## Selecting among crystals that contain tin a crystal with a prescribed mean nearest-neighbour distance

Using WC in SIESTA, the mean nearest-neighbour distance is calculated for one candidate after another, in order to find which of 13 crystals that contain tin reaches 2.381 Å within 0.040 Å. The candidates are listed below together with their known mean atomic mass.

```
candidate,structure,mean atomic mass (u)
LiTlSnSb2,P-4m2,114.7
SnO2,P4_2/mnm,50.2
Ni3PdSi2Sn2,Pm,72.0
SnPbTe2,P4/mmm,145.3
ZrTi2SnO8,Imm2,36.1
Sr2SnO4,Cmce,51.1
SnC,zinc blende,65.4
Si2Ge2SnC,Imm2,55.4
Zr3Sn3N8,R-3m,53.0
Si9Sn,I-4,37.1
FeCu2SnS4,Fmm2,53.7
Ba4TiSnO8,C2/m,60.3
CoCuSn2,Pnnm,90.0
```

Earlier results for crystals that contain tin show that those with a higher mean atomic mass mostly have a larger mean nearest-neighbour distance. This guides the choice of candidates.

For Sr2SnO4, the first candidate, the calculation gives 2.169 Å. The value is too low. Taking Ni3PdSi2Sn2 next, whose mean atomic mass is 72.0 u and thus higher, gives 2.372 Å. This crystal is therefore the one sought, and the search ends.